# Search among crystals that contain phosphorus for a given mean nearest-neighbour distance

Among 15 crystals that contain phosphorus, the search looks for a mean nearest-neighbour distance of 2.8044 Å, within 0.0400 Å. Each candidate is calculated in turn with MACE-MPA-0 in MACE 0.3.16. The mean atomic mass of each candidate is already known:

```
candidate            mean atomic mass (u)
K3Nb2Ag6PS12 (I222)                 56.92
Ga3As2P (Imm2)                      65.00
Ga2In4As3P3 (Cm)                    76.37
SiGe2P4 (P2_1/m)                    42.46
CoW4P (P4/mcc)                     137.54
InCd2P (Cmcm)                       92.65
CsSbP2O8 (P-3)                      37.05
YPbPSe (P4/mmm)                    101.51
Al4Ga4P3N5 (Pm)                     34.36
AlPO4 (C222_1)                      20.33
NiSi2P3 (Imm2)                      34.63
BaMgPCl (P4/nmm)                    57.01
AlGaAsP (Pm)                        50.65
Ga4InAs2P3 (R3m)                    63.65
Al2In2AsP3 (Pmm2)                   56.43
```

Among crystals that contain phosphorus, a higher mean atomic mass has mostly gone with a larger mean nearest-neighbour distance in earlier results, and the choice follows this. The search starts with Al4Ga4P3N5, which gives 2.0156 Å. The result falls short, so the search moves to a higher mean atomic mass: YPbPSe (101.51 u) yields 2.9646 Å. On a straight line through the last two points, the target lies near a mean atomic mass of 90.17 u. InCd2P (92.65 u) is nearest and yields 2.7955 Å. This is the crystal that was sought, and the search ends.